Among 9 crystals of space group Pmm2 that contain hydrogen, a crystal with a formation energy of -0.15 eV/atom is sought, with a tolerance of 0.02 eV/atom. Each candidate is calculated in turn, using PBEsol in VASP.

The table below lists the volume per atom for each candidate. The values come from earlier calculations.

```
candidate,volume per atom (Å³)
V2GeSnH2,11.328
LaGaTe2H2,20.435
V2SnPbH2,12.916
ZrV2SnH2,12.020
V2SiSnH2,11.034
YGaTe2H2,19.045
YGaH2Se2,15.359
Y2HSe2I,23.309
ScGaTe2H2,17.601
```

Earlier results for crystals of space group Pmm2 that contain hydrogen point to a relation between volume per atom and formation energy. A larger volume per atom mostly comes with a lower formation energy. The search is guided by this relation. Beginning with LaGaTe2H2, the calculated formation energy is -0.38 eV/atom. A result that is too low calls for a smaller volume per atom. The candidate ScGaTe2H2 has 17.601 Å³. It yields -0.37 eV/atom. Since the result is too low, YGaH2Se2 is chosen next for its smaller volume per atom of 15.359 Å³. It yields -0.55 eV/atom. The result for YGaH2Se2 moved away from the target, against the rule of thumb. The volume per atom is therefore not all that counts. Being below the target, this calls for a candidate with a smaller volume per atom. V2GeSnH2, at 11.328 Å³, gives -0.14 eV/atom. With this result, the target of -0.15 eV/atom is met within the tolerance. The crystal sought has thus been found.